## BaNaNbBiO6 (F-43m): finding the pressure that gives the wanted volume per atom

The task: find the pressure at which BaNaNbBiO6 (F-43m) has a volume per atom of 14.8 Å³, within 0.1 Å³. We use PBE in VASP for each run. Only a fixed set of settings can be run: 0, 4, 8, 12 and 16 GPa.

Our first setting is 16 GPa. It gives 13.8 Å³.

With the value too low, we look to what we know: pressure lowers the volume per atom. This points to 8 GPa, which gives 14.4 Å³.

From the last two runs, a linear estimate puts the target at about 2.7 GPa. We take 4 GPa, the closest available. It gives 14.8 Å³.

Good, that is within the tolerance. No more runs are needed.

The following table sums up the runs. Rows follow the order in which they were made.

| pressure (GPa) | volume per atom (Å³) |
|---|---|
| 16 | 13.8 |
| 8 | 14.4 |
| 4 | 14.8 |